We are looking for a crystal among 13 crystals that contain lutetium whose longitudinal speed of sound is 5.9 km/s, give or take 0.1 km/s. Each candidate is calculated separately with SevenNet-0 in SevenNet.

Before starting, here is the mean atomic mass of every candidate, taken as known.

```
candidate         mean atomic mass (u)
LuAlO3 (R3m)                      50.0
LuYSi2O7 (C2)                     39.3
LaLuTa2O8 (P-1)                   67.0
LuSc7Te (P-6)                     68.6
LuScTe2 (R-3m)                   118.8
GdLuO3 (P3m1)                     76.0
Lu2AlGaO6 (C2/m)                  54.3
Lu2SiGeO7 (Pm)                    51.1
LuYO2F2 (R3m)                     55.6
LuAl2GaO6 (R3)                    39.5
La2LuAlO6 (Pm)                    57.6
LaLuY2O6 (P3m1)                   58.8
LaLuYAlO6 (R3)                    52.6
```

We can use a trend from earlier results here. For crystals that contain lutetium, those with a higher mean atomic mass mostly have a lower longitudinal speed of sound.

1. Our first candidate, LuAlO3, gives a longitudinal speed of sound of 6.3 km/s.
2. To bring the result down, we choose LaLuY2O6, whose mean atomic mass of 58.8 u is higher. Its result is 5.0 km/s.
3. Fitting a straight line to the last two results gives a mean atomic mass of about 52.7 u. The best match left is LaLuYAlO6 (52.6 u), which comes out at 5.9 km/s.

This is the one we were looking for, found after three runs.